Among 13 crystals of space group Cmc2_1, you look for a band gap of 3.5 eV, with a tolerance of 0.1 eV. The calculations run one by one in the unnamed code with PBEsol. Earlier calculations give the formation energy for every candidate. We collect these values in the following table.

```
candidate  formation energy (eV/atom)
In3SbAs2                        -0.14
RuMo2N3                         -0.27
Al3As2P                         -0.48
TaAlO4                          -2.76
Ba2CdAs2                        -0.97
Mg2ZnSe2S                       -1.09
ZrHf2AlN                        -1.04
Sr2ZnAsP                        -0.97
Ge2N2O                          -0.62
In3AsN2                          0.01
Sc2GaN3                         -1.37
Ga3AsN2                         -0.34
ScTaO4                          -3.13
```

For crystals of space group Cmc2_1, previous calculations show that formation energy and band gap mostly move in opposite directions. A higher formation energy thus points to a smaller band gap, and we choose accordingly.

You start with Ga3AsN2, which gives 1.3 eV.

The value is too low. Next is Sc2GaN3, whose formation energy of -1.37 eV/atom is lower, and the result is 0.9 eV.

The result for Sc2GaN3 moves away from the target, against the rule of thumb, so the formation energy is not all that counts. The search continues. Since the value falls short of the target, ScTaO4 comes next, with a lower formation energy of -3.13 eV/atom. It gives 3.5 eV.

The value is close enough to 3.5 eV, so this crystal is the answer.